What biaxial strain in the (0001) plane puts the strain normal to the plane of MoTeSe (R3m) at 1.60 %? Within 0.20 % is good enough. We try settings one by one with PBE+D3(BJ) in GPAW. We can't pick any setting we like. We can run at -2.4, -1.2, +1.2 and +2.4 %, and only there.

We start at +1.2 %. That gives -0.78 %. The last value was too low. We know a crystal that is stretched in a plane usually gets thinner across it. That tells us the side to search. -2.4 % is next, and it gives 1.57 %. That is close enough to 1.60 %. The search is done after two runs.